## Tuning the bulk modulus of TaC (rock salt) by share of Ta replaced by Nb

Using VASP and PBEsol, a series of runs was performed on TaC (rock salt) to locate the share of Ta replaced by Nb at which its bulk modulus equals 325.27 GPa within 1.00 GPa. Calculations are available only at 0, 25, 50, 75 and 100 %.

Starting at 100 %, the calculation returns 322.18 GPa.
With the first run at the outermost setting and its value too low, only settings on the opposite side are left to consider. The next run, at 50 %, gives 333.63 GPa.
A linear estimate from the last two results places the target near 87 %, so the next run is made at 75 %, yielding 328.15 GPa.
The target of 325.27 GPa lies between the results for 75 % and 100 %, which are neighbouring settings, but neither result falls within the tolerance. The closer of the two is 75 %, with 328.15 GPa. Linear interpolation between the two results places the target at about 87 %.

The following table gives all runs described above, in the order in which they were made.

| share replaced (%) | bulk modulus (GPa) |
|---|---|
| 100 | 322.18 |
| 50 | 333.63 |
| 75 | 328.15 |